## Tuning the minimum direct gap of CaMg2Sb2 (P-3m1) by strain along [1-100] under uniaxial stress

Using GPAW with PBE0@PBE, I determine at which strain along [1-100] under uniaxial stress the minimum direct gap of CaMg2Sb2 (P-3m1) is 2.63 eV, to within 0.02 eV. Before these calculations, I had relaxed the crystal structures with PBE. The set of settings I can compute is fixed to -1.2, 0, +1.2 and +2.4 %, and no other setting can be checked.

My first calculation is at +1.2 %, with a result of 2.49 eV.

This is too low. With only one run, I cannot tell which way to go, so I try 0 % next. It gives 2.59 eV.

The value moved toward the target without reaching it, so I continue to -1.2 %. It gives 2.68 eV.

I stop here with no setting inside the tolerance. The results for the adjacent settings -1.2 % and 0 % lie on either side of 2.63 eV. Of these, 0 % comes closer, at 2.59 eV. Interpolating linearly between them, I would expect the target at about -0.5 %.